The question is which of 12 films with (11-20) faces that contain germanium has an ionisation energy of 4.918 eV, within 0.060 eV. The ionisation energy is calculated for one candidate at a time with HSE06@PBE in GPAW. All structures had first been relaxed using r2SCAN. The following table shows the band gap of the candidates, as obtained in earlier calculations.

```
candidate          crystal structure             film  band gap (eV)
GeSnTeSe(11-20)                  R3m            6.3 Å          0.970
SiGe(11-20)                 wurtzite  9.8 Å, H-capped          1.929
Si3Ge2Sn(11-20)                 P3m1  6.0 Å, H-capped          2.096
MgGeN2(11-20)                    R3m            6.4 Å          2.167
GeTe(11-20)                      R3m            6.3 Å          1.054
Ge2SnTe2Se(11-20)               P3m1            6.3 Å          1.148
GeSnSeS(11-20)                   R3m            4.0 Å          1.691
CdGeO3(11-20)                   R-3c            5.3 Å          2.727
GeSn2Te2Se(11-20)               P3m1            6.4 Å          0.881
CsGeCl3(11-20)                   R3m            3.9 Å          4.347
Si4GeSn(11-20)                  P3m1  4.0 Å, H-capped          2.701
Si3Ge(11-20)                     R3m  3.9 Å, H-capped          2.852
```

The choice is guided by earlier results for films with (11-20) faces that contain germanium. In these, crystals with a larger band gap mostly also have a higher ionisation energy.

Starting with CsGeCl3(11-20), the ionisation energy is 6.314 eV.

The result is above the target. I turn to a crystal with a smaller band gap, MgGeN2(11-20) (2.167 eV), which gives 5.941 eV.

Since the value is too high, a smaller band gap is needed. GeSn2Te2Se(11-20) has 0.881 eV and gives 4.923 eV.

That matches the target of 4.918 eV, and the search stops after three runs.